Which pressure gives LiAlSn2P4 (I-4) the wanted lattice parameter c

The goal is the pressure at which LiAlSn2P4 (I-4) has a lattice parameter c of 11.414 Å, to within 0.020 Å. Runs use PBE in GPAW. Settings available for runs: 0, 1.5, 3 and 6 GPa. Intermediate values are not covered.

We start at 0 GPa and obtain 11.532 Å. The current result is too high, and pressure usually shortens the lattice parameters. The search therefore moves to 1.5 GPa and obtains 11.443 Å. The direction was right, the step too short. At 6 GPa, further on, the result is 11.225 Å. With the target between 1.5 GPa and 6 GPa, 3 GPa is the next setting. The result is 11.363 Å. The closest result is 11.443 Å for 1.5 GPa, which is still outside the tolerance. Its neighbour setting gives a result on the other side of 11.414 Å, so the target lies between 1.5 GPa and 3 GPa. A straight line through both results crosses the target at about 2.0 GPa.